Tuning the band gap of CdCl2 (single layer) by strain along the line at right angles to a shortest lattice vector under uniaxial stress

For CdCl2 (single layer), we need the strain along the line at right angles to a shortest lattice vector under uniaxial stress at which its band gap comes to 5.235 eV within 0.004 eV. We find it with HSE06 runs in Quantum ESPRESSO. Before these calculations, the crystal structures were relaxed with PBEsol. Only the settings 0, +1, +2 and +3 % are available for runs.

A first run at 0 % returns 5.292 eV. Because the first run already sat at one end of the range and came out too high, the search can only move to one side. With +1 %, the result is 5.265 eV.

Linearly, the last two runs point to about +2.1 %. Running at +2 %, the nearest available, yields 5.236 eV. That is close enough to the target of 5.235 eV, and the search stops here.